## The thickness of a film with (110) faces at which HgSe (zinc blende) attains a specified ionisation energy

For HgSe (zinc blende), the question is which thickness of a film with (110) faces yields an ionisation energy of 5.33 eV, within 0.01 eV. The answer is sought through PBEsol calculations performed with VASP. Only the settings 4.3, 8.7, 13 and 17.4 Å are accessible to the calculations.

At 13 Å, the initial calculation yields 5.24 eV.

This is too low. As a single run does not show which direction to take, a second run is made at 17.4 Å. It gives 5.22 eV.

Since the previous step was in the wrong direction, the search turns to 8.7 Å. The result is 5.29 eV.

The last step went in the right direction but not far enough, so 4.3 Å is tried next. It gives 5.33 eV.

The target is thereby reached within the tolerance, which ends the search after a total of four runs.

All runs are summarised in the following table in chronological order.

```
thickness (Å)  ionisation energy (eV)
13                               5.24
17.4                             5.22
8.7                              5.29
4.3                              5.33
```